Among 11 crystals of space group P-3m1, the search looks for a bulk modulus of 67 GPa, allowing 4 GPa. Each candidate is calculated separately with PBE in CP2K.

Earlier calculations give the volume per atom of each candidate:

| candidate | volume per atom (Å³) |
|---|---|
| Li2PtC2 | 13.79 |
| ScGaAu2S4 | 22.03 |
| K2PtC2 | 24.58 |
| InAuSn2 | 27.82 |
| KTlBr2 | 38.47 |
| BaCd2Sb2 | 34.08 |
| ScGaCu2O4 | 12.34 |
| Ca2PbH6 | 14.32 |
| BaCd2P2 | 26.55 |
| ScGaAu2Se4 | 25.95 |
| Hf2PC | 15.05 |

For crystals of space group P-3m1, earlier results link a larger volume per atom to a lower bulk modulus in most cases. Candidates are chosen with this in mind.

1. First, ScGaCu2O4 is calculated. Result: 138 GPa.
2. Above target, so the next candidate is K2PtC2, with a larger volume per atom of 24.58 Å³. It gives 39 GPa.
3. By a linear estimate, the target corresponds to a volume per atom of about 21.12 Å³. Among the remaining crystals, ScGaAu2S4 at 22.03 Å³ is closest. It gives 66 GPa.

The search ends with this crystal.